## Finding a crystal with a target change in volume per atom among point defects in crystals that contain selenium

The task is to find which of 9 point defects in crystals that contain selenium has a change in volume per atom of 1.17 %, within 0.10 %. The change in volume per atom is calculated for one candidate at a time with PET-OMat-S+D3(BJ) in UPET 0.3.1. For each candidate, the distance to the site's neighbours is already available from earlier calculations. The values are as follows.

| candidate | crystal structure | defect | mean distance to neighbours (Å) |
|---|---|---|---|
| MoSe2 | P6_3/mmc | Ni-doped, cell of 24 atoms | 2.487 |
| SiSe2 | Ibam | P-doped, cell of 36 atoms | 2.214 |
| Mo4TeSe4S3 | Cm | Sb-doped, cell of 24 atoms | 2.741 |
| ZrHfSe4 | P-3m1 | Nb-doped, cell of 24 atoms | 2.631 |
| Ga4TeSeS2 | P3m1 | Sb-doped, cell of 32 atoms | 2.641 |
| W4Te2Se3S3 | P3m1 | Cl-doped, cell of 36 atoms | 2.450 |
| MgZnSe2 | P-4m2 | 25% Fe | 2.450 |
| WTeSe | P6_3mc | Sn-doped, −1.5% biaxial strain in the (0001) plane, cell of 24 atoms | 2.802 |
| BiSb3Te4Se2 | R3m | 16.7% Sn | 3.052 |

For point defects in crystals that contain selenium, earlier results suggest that the change in volume per atom is mostly larger when the distance to the site's neighbours is larger. The choice of candidates follows this trend.

The first candidate is Cl-doped W4Te2Se3S3, and its change in volume per atom comes out as -0.67 %. That is too low, so the next candidate has a larger distance to the site's neighbours: Sn-doped WTeSe, with 2.802 Å. It gives 1.92 %. A straight line through the last two results puts the target at a distance to the site's neighbours of about 2.700 Å. Of the candidates left, Sb-doped Mo4TeSe4S3 comes nearest (2.741 Å), and it gives 1.11 %. This crystal therefore meets the target of 1.17 %, and the search is complete after three runs.